Screening films with (110) faces by electron affinity

Which of 10 films with (110) faces has an electron affinity of 4.58 eV, within 0.10 eV? We calculate the electron affinity for one candidate at a time, using HSE06@PBE in GPAW 26.7.0. Before these calculations, the structures had been relaxed with a different method, r2SCAN.

For each candidate, the band gap is already known from earlier calculations. The table shows these values.

```
candidate        crystal structure             film  band gap (eV)
Li2SiO3(110)                Cmc2_1            4.6 Å          5.801
Li2S(110)             antifluorite           22.1 Å          4.418
SrCaOsH6(110)                F-43m            5.2 Å          3.154
Ba2YNbO6(110)                Fm-3m            9.0 Å          3.850
ZnO(110)               zinc blende            9.7 Å          2.782
LiCl(110)                rock salt           19.7 Å          6.398
PbSe(110)                rock salt            8.6 Å          1.680
Sr2HfSiO6(110)               Fm-3m           10.9 Å          2.903
C(110)                     diamond  7.5 Å, H-capped          2.942
MgPb2Te2Se(110)               I4mm           12.6 Å          0.994
```

Earlier results for films with (110) faces show a trend. Those with a larger band gap mostly have a smaller electron affinity. I used this to choose the next candidate.

We start with Li2SiO3(110). The result is 2.02 eV. That value is too low. We move to a smaller band gap and take ZnO(110), whose band gap is 2.782 eV. The result is 4.62 eV. ZnO(110) gives 4.62 eV, which is close enough to 4.58 eV. The search is finished after two runs.